I want to find which of 8 crystals that contain arsenic has a transverse speed of sound of 3.3 km/s, within 0.1 km/s. I calculate the transverse speed of sound one candidate at a time with PET-OMAD-S in UPET 0.3.1. Earlier calculations give the following volume per atom for the candidates:

| candidate | volume per atom (Å³) |
|---|---|
| AlB2SbAs2 (P3m1) | 18.1 |
| In3AgSbAsSe2 (Pmm2) | 29.3 |
| Al4SbAs3 (I-42m) | 24.3 |
| CdHgAs4 (F222) | 25.1 |
| Sc4SbAs3 (Pm-3m) | 21.1 |
| B3SbAsP (Imm2) | 14.2 |
| In6AsPN4 (P3m1) | 18.8 |
| Ga4SbAsP2 (I-42m) | 22.6 |

I rely on a trend seen in earlier results for crystals that contain arsenic: those with a larger volume per atom mostly have a lower transverse speed of sound.

My first calculation is for B3SbAsP. The result is 4.3 km/s.

To bring the value down I go to a larger volume per atom: In6AsPN4 at 18.8 Å³ gives 2.3 km/s.

Going by a straight line through the last two results, the target lies near a volume per atom of 16.5 Å³. The closest remaining candidate is AlB2SbAs2, at 18.1 Å³, which gives 3.3 km/s.

This crystal meets the target within the tolerance, and I stopped after three runs.